### Search over pressure for a wanted Fermi velocity of AlSb (R-3m)

What pressure brings the Fermi velocity of AlSb (R-3m) to 13.508 ×10⁵ m/s, within 0.050 ×10⁵ m/s? This was settled by calculations with WC, using FLEUR. Before these calculations, the structures were relaxed with r2SCAN. The settings at which runs are possible are limited to 0, 2, 4 and 6 GPa.

The first run, at 6 GPa, gave 14.186 ×10⁵ m/s.

Since the first run already used an extreme setting and its value came out too high, the search could only continue in one direction. The next run was made at 4 GPa, which gave 13.866 ×10⁵ m/s.

From a straight line through the last two runs, the target is expected at about 1.8 GPa. The closest available setting is 2 GPa, and it gave 13.509 ×10⁵ m/s.

The search was finished after three runs: at 2 GPa, 13.509 ×10⁵ m/s was obtained, which meets the target of 13.508 ×10⁵ m/s.